**Adjusting the biaxial strain in the (10-10) plane to reach a target density in Mg2SiO4 (P-3m1)**

The question was at which biaxial strain in the (10-10) plane the density of Mg2SiO4 (P-3m1) comes to 3.287 g/cm³, within 0.010 g/cm³. I answered it by calculations with PBEsol in VASP. Please keep in mind that the runs are restricted to -3, -1.5, 0, +1.5 and +3 %.

The first run, at +3 %, gave 3.073 g/cm³.

It is known that stretching a crystal usually lowers its density. As the value was too low, the next run used 0 %, and the result was 3.192 g/cm³.

Drawing a straight line through the last two results, one arrives at about -2.4 %. The closest setting available is -3 %, and it gave 3.293 g/cm³.

As this is within the tolerance, no further runs were needed. The search took three runs in total.